The pressure at which the density of ReMoP2Cl2 (P-6m2) equals 7.07 g/cm³, to within 0.02 g/cm³, is found by calculations in the unnamed plane-wave code with PBE+D3(BJ). Runs can be carried out at 0, 1, 2, 3 and 4 GPa and at no other setting.

First run: 0 GPa, result 6.97 g/cm³.

The last result is too low, and pressure raises the density. Accordingly, 1 GPa is tried next. It yields 7.08 g/cm³. The result lies within the tolerance, and the search stops here, after two runs.